**Search over pressure for a given lattice thermal conductivity at 300 K of Na2S (antifluorite)**

The aim is to find the pressure at which the lattice thermal conductivity at 300 K of Na2S (antifluorite) reaches 22 W/(m K), to within 1 W/(m K). This is answered with PET-MAD-S 1.6 calculations in UPET. Only the settings 0, 2, 4 and 8 GPa are available for these runs.

At 0 GPa, the starting point, the result is 7 W/(m K). The first run was made at one end of the range of settings, and its value came out too low. Only settings on one side of it therefore remain, so 4 GPa was run next, giving 16 W/(m K). The last two points, joined by a straight line, meet the target at around 6.7 GPa. Taking the nearest available setting, 8 GPa, the result is 22 W/(m K). The target is reached to within tolerance, and the search ends.